Find the pressure for which the lattice parameter c of Zr2HfTiO8 (P-4m2) is 10.101 Å, to within 0.020 Å. The lattice parameter c comes from PBEsol calculations in GPAW. The available settings are 0, 4, 8 and 16 GPa. There are no runs at any other setting.

First run, at 0 GPa: 10.287 Å.

The value so far is too high. Since pressure usually shortens the lattice parameters, the next setting to try is 8 GPa, on the side that this points to. It gives 10.099 Å.

Inside the tolerance. The search finishes after two runs.